### Identifying a crystal with the required transverse speed of sound among crystals of space group Pm-3m

This section describes a search among 8 crystals of space group Pm-3m for one whose transverse speed of sound equals 1.83 km/s, within 0.10 km/s. Each candidate is calculated individually with r2SCAN in the unnamed plane-wave code.

Values of the mean nearest-neighbour distance from earlier calculations are available for each candidate and are shown in the table below.

```
candidate,mean nearest-neighbour distance (Å)
Sc3AgN,2.39
TaO,2.10
V4N3O,2.06
NbO,2.11
ZrV3N4,2.13
Cd3PbTe4,3.10
Lu3PbS4,2.76
VO,1.95
```

The selection of candidates is guided by earlier results for crystals of space group Pm-3m, in which a larger mean nearest-neighbour distance mostly goes with a lower transverse speed of sound.

The search begins with Sc3AgN. Its transverse speed of sound is calculated to be 2.25 km/s. The target has been exceeded, which calls for a larger mean nearest-neighbour distance. The next candidate is Lu3PbS4, with 2.76 Å, and the result is 2.24 km/s. Since the result exceeds the target, the next candidate should have a larger mean nearest-neighbour distance. Cd3PbTe4, at 3.10 Å, is selected and yields 1.82 km/s. This crystal meets the criterion, and no further candidates need to be examined.